# HgTe (zinc blende): adjusting share of Hg replaced by Zn to reach a chosen density

Using PBEsol+D3(BJ)-ATM in the unnamed code, we look for the share of Hg replaced by Zn at which the density of HgTe (zinc blende) comes to 6.32 g/cm³, with a tolerance of 0.10 g/cm³. The calculations are possible at 0, 25, 50, 75 and 100 % and at no other setting.

We begin with a run at 75 %, which gives 6.61 g/cm³.
We are above the target but cannot yet tell which way to go, so we run at 50 % as well. This gives 7.21 g/cm³.
The direction of the last step is wrong, so we go to the other side, to 100 %, where the result is 5.93 g/cm³.
The search ends here without a setting that works. Between 75 % and 100 % the result crosses 6.32 g/cm³, but both values fall outside the tolerance. Of the two, 75 % comes closest with 6.61 g/cm³. A straight line between them hits the target at roughly 86 %.